The question considered is which biaxial strain in the (10-10) plane brings the density of Si3Ge (P3m1) to 3.307 g/cm³, with a tolerance of 0.010 g/cm³. It is answered by LDA calculations in VASP. Results exist for the settings -2, -1, 0, +1 and +2 % only. Intermediate settings were not computed.

The first run, at +2 %, gives 3.113 g/cm³. As stretching a crystal usually lowers its density, and the value obtained so far was too low, the search continued with +1 %. The result was 3.161 g/cm³.

A linear estimate from the last two results places the target near −2.0 %. The closest setting, −2 %, gives 3.308 g/cm³. The result is close enough to 3.307 g/cm³, so no further runs are needed. The search took three runs.